This search looks among 13 films with (11-20) faces that contain tellurium for one whose electron affinity equals 3.81 eV, within 0.04 eV. Candidates are calculated one after the other with PBE in VASP. Before the search begins, the band gap of each candidate is taken from earlier calculations and listed in the table that follows.

<table>
<tr><th>candidate</th><th>crystal structure</th><th>film</th><th>band gap (eV)</th></tr>
<tr><td>ZnCdTeSe(11-20)</td><td>R3m</td><td>6.6 Å</td><td>1.51</td></tr>
<tr><td>Al2TeC(11-20)</td><td>R3m</td><td>11.0 Å</td><td>0.62</td></tr>
<tr><td>MgHgTeSe(11-20)</td><td>R3m</td><td>13.5 Å</td><td>1.00</td></tr>
<tr><td>YCuTeO(11-20)</td><td>P3m1</td><td>6.0 Å</td><td>1.43</td></tr>
<tr><td>PdPtTe2(11-20)</td><td>R3m</td><td>4.0 Å</td><td>0.25</td></tr>
<tr><td>GaAuTe2(11-20)</td><td>R3m</td><td>4.5 Å</td><td>1.54</td></tr>
<tr><td>Sn3TeSe2(11-20)</td><td>P-3m1</td><td>4.4 Å</td><td>1.17</td></tr>
<tr><td>AgSbTe2(11-20)</td><td>R-3m</td><td>4.4 Å</td><td>0.77</td></tr>
<tr><td>Ga2SiTe(11-20)</td><td>P3m1</td><td>4.1 Å</td><td>1.43</td></tr>
<tr><td>Mg2BeCd2Te5(11-20)</td><td>R3m</td><td>6.8 Å</td><td>1.87</td></tr>
<tr><td>GaAuTeS(11-20)</td><td>R3m</td><td>4.3 Å</td><td>1.83</td></tr>
<tr><td>InCuTe2(11-20)</td><td>P3m1</td><td>6.6 Å</td><td>0.48</td></tr>
<tr><td>Li5Ga5Te8Se2(11-20)</td><td>–</td><td>11 Å, Se at the surface</td><td>0.73</td></tr>
</table>

Earlier results for films with (11-20) faces that contain tellurium show that those with a larger band gap mostly have a smaller electron affinity. The next candidate is chosen with this in mind.

1. Starting with GaAuTeS(11-20), the calculated electron affinity is 3.71 eV.
2. Since the value is too low, a candidate with a smaller band gap is chosen next. This is GaAuTe2(11-20), whose band gap is 1.54 eV, and its result is 3.84 eV.

This crystal is the one that was looked for, so the search ends here.